## Which of the crystals that contain silicon has the wanted minimum direct gap

Target: a minimum direct gap of 2.32 eV, within 0.20 eV. Candidates: 10 crystals that contain silicon. Each is calculated in turn with LDA, using FLEUR MaX-R8.1. The geometries come from a prior relaxation with PBEsol. Already known for every candidate is its mean atomic mass:

```
candidate  structure  mean atomic mass (u)
SiGe3O8         Cmmm                 31.16
LuNbSi2O8      I-4m2                 37.67
BaGaSiH         P3m1                 59.04
ZrSiC2          P3m1                 35.83
SiSnC2        P6_3mc                 42.70
CdMoSiO6        P312                 36.94
SiC             P3m1                 20.05
GeSiC2           R3m                 31.18
MgSiO3           R-3                 20.08
SiO2           I-42d                 20.03
```

Guide: among crystals that contain silicon, earlier results link a higher mean atomic mass with a smaller minimum direct gap in most cases.

CdMoSiO6 is calculated first and gives 2.11 eV. Since the value is too low, the next candidate has a lower mean atomic mass: ZrSiC2, with 35.83 u. Result: 0.90 eV. ZrSiC2 does not follow the guide, as its result moved away from the target. So more than mean atomic mass matters, and the search continues. Since the value is too low, the next candidate has a lower mean atomic mass: SiGe3O8, with 31.16 u. Result: 2.19 eV. With this result the target 2.32 eV is met, and this crystal is the answer.